For Zn4CdSe4S (Imm2), the shear strain between [001] and [100] is varied until the minimum direct gap comes within 0.01 eV of 1.69 eV, with each setting calculated in VASP at the r2SCAN level. No setting other than 0, +1.2, +2.4 and +3.6 % can be used in a run.

The search is started at 0 %, where 1.75 eV is found. With the first run made at a limit of the range and its value too high, settings on only one side are left for consideration. +2.4 % is selected next. The result is 1.69 eV. With this result inside the tolerance, the search is complete after two runs.